We look for the biaxial strain in the (0001) plane that brings the in-plane stress of Bi3Te2Se (P3m1) to -0.728 GPa, with a tolerance of 0.070 GPa. The calculations use PBE+D3(BJ) as implemented in VASP. We can run calculations at -1, -0.5, +0.5 and +1 %, and at no other settings.

Our first run is at +1 % and gives 0.662 GPa. It is well established that more stretching needs more tensile stress. With the current value too high, the sensible next choice is -0.5 %, and it yields -0.333 GPa.

A linear estimate through the two most recent results points to about -1.10 %. At -1 %, the nearest setting available, we get -0.684 GPa. The result falls within the tolerance, which completes the search in three runs.